Which crystal fits? A target degree of spin polarisation near the Fermi level among crystals that contain yttrium

We search 11 crystals that contain yttrium for a degree of spin polarisation near the Fermi level of 93.6 %, within 4.0 %. Each candidate needs its own calculation. These use PBE in Quantum ESPRESSO.

We already have the mean atomic mass of each candidate. The table shows these values.

| candidate | mean atomic mass (u) |
|---|---|
| YScTi2O6 (P3m1) | 32.56 |
| YFe2B2 (I4/mmm) | 44.44 |
| LaYTi2O6 (Pm) | 41.95 |
| YZrFe2Co2 (Imm2) | 68.28 |
| Y2TiNiO6 (P4/mmm) | 38.04 |
| Y2TiAlO6 (Fm-3m) | 34.87 |
| YMnAs2 (P4/nmm) | 73.42 |
| YTiAl2O6 (P-3m1) | 28.67 |
| Y2MnCrO6 (P-6m2) | 38.07 |
| Y2AlFeO6 (Fm-3m) | 35.66 |
| YHfFe2Co2 (Imm2) | 82.83 |

Earlier data on crystals that contain yttrium help here. In these, the degree of spin polarisation near the Fermi level is mostly lower where the mean atomic mass is higher. This tells us which candidate to try. The first candidate is Y2TiNiO6. Its degree of spin polarisation near the Fermi level comes out as 5.2 %. We are below the target. Next is YTiAl2O6, with a lower mean atomic mass of 28.67 u. Its result is 100.0 %. Draw a straight line through the last two points. It meets the target at a mean atomic mass of about 29.30 u. We take YScTi2O6, with 32.56 u, which gives 93.1 %. The value agrees with 93.6 % within the tolerance. So this crystal is the one we wanted.